Adjustment of strain along [110] under uniaxial stress to meet a volume per atom specification for LiMnAs (P4/nmm)

To find the strain along [110] under uniaxial stress that brings the volume per atom of LiMnAs (P4/nmm) to 14.425 Å³ (within 0.010 Å³), a series of PBEsol calculations was run in VASP 6.6.1. Runs are available only at -1, 0, +1 and +2 %.

Starting at 0 % yields 14.331 Å³.

So far the value is too low, and stretching a crystal usually gives it more volume. On that basis +2 % is next. Outcome: 14.533 Å³.

From the last two points, a linear estimate places the target at about +0.9 %. The run at +1 %, the closest setting, returns 14.431 Å³.

This lies within tolerance of the target of 14.425 Å³, and the search ends after three runs.